Which of 8 crystals that contain silicon has a maximum zone-centre phonon frequency without LO shift of 318 cm⁻¹, within 20 cm⁻¹? The maximum zone-centre phonon frequency without LO shift is calculated for one candidate at a time with WC in SIESTA.

The table below gives the known mean atomic mass of every candidate.

```
candidate,structure,mean atomic mass (u)
LaCo3Si2,P6/mmm,62
Sr2SiO4,I4/mmm,38
SiGeO4,Cmmm,27
Au2HgSiTe4,I-42m,142
Li2HgSiSe4,I-42m,70
Ca2SiO4,I4/mmm,25
Ca2Si,Pnma,36
HfSi,Cmmm,103
```

For crystals that contain silicon, previous calculations show a trend: as the mean atomic mass rises, the maximum zone-centre phonon frequency without LO shift mostly falls. A higher mean atomic mass therefore suggests a lower maximum zone-centre phonon frequency without LO shift.

The calculation for LaCo3Si2, the first candidate, gives 424 cm⁻¹.

The last value is too high. A higher mean atomic mass points to Li2HgSiSe4, at 70 u, which gives 445 cm⁻¹.

Against the rule of thumb, Li2HgSiSe4 lies further from the target. Other factors than the mean atomic mass play a part, and we go on. To lower the result, we choose HfSi, whose mean atomic mass of 103 u is higher. The calculation gives 318 cm⁻¹.

Its value matches the target of 318 cm⁻¹ within the tolerance, so this is the crystal the search looked for.